# Matching a set value of minimum direct gap in a screen of crystals of three elements

Among 10 crystals of three elements, one with a minimum direct gap of 1.58 eV, within 0.10 eV, was sought. The minimum direct gap was calculated for one candidate at a time with VASP 6.6.1 at the SCAN level. The crystal structures had been relaxed beforehand with r2SCAN. The mean atomic mass was available for every candidate in advance and is tabulated below.

| candidate | mean atomic mass (u) |
|---|---|
| Sn2OF5 (C2/m) | 43.55 |
| TaSbO5 (I4mm) | 54.67 |
| K2SnAs2 (Ibam) | 69.35 |
| ZrTi3O8 (P2) | 30.23 |
| In2TeO (Ima2) | 93.31 |
| Si3SnO8 (P2/m) | 27.58 |
| MnCO3 (R-3c) | 22.99 |
| LuInO3 (R-3c) | 67.56 |
| Al3Ga2Sb5 (Imm2) | 82.92 |
| GaAl3N4 (Cm) | 25.84 |

For crystals of three elements, it was found earlier that the minimum direct gap is mostly smaller where the mean atomic mass is higher. This trend is used in selecting candidates. For LuInO3, calculated first, the result was 1.86 eV. A result above the target was obtained, so Al3Ga2Sb5 was selected, having a higher mean atomic mass of 82.92 u. The calculation gave 0.93 eV. Drawing a straight line through the previous two results pointed to a mean atomic mass of about 72.18 u. Among those left, K2SnAs2 (69.35 u) was closest. Its result was 1.38 eV. The search was stopped after three runs. As follows from the results collected and the rule applied, the wanted crystal should have a mean atomic mass between 67.56 u and 69.35 u. No candidate in this interval remains to be tried. Of the values obtained, 1.38 eV for K2SnAs2 came closest to 1.58 eV.